**Density of K3Sb (P6_3/mmc) as a function of pressure**

We look for the pressure at which K3Sb (P6_3/mmc) has a density of 2.528 g/cm³, within 0.030 g/cm³. The runs use r2SCAN in VASP. The set of settings for which results can be obtained is limited to 0, 1.5, 3 and 4.5 GPa.

Starting at 0 GPa gives 2.305 g/cm³. The last result is too low, and pressure raises the density. Accordingly, 1.5 GPa is tried next. It yields 2.530 g/cm³. This meets the target 2.528 g/cm³ within the tolerance. The search ends, having taken two runs.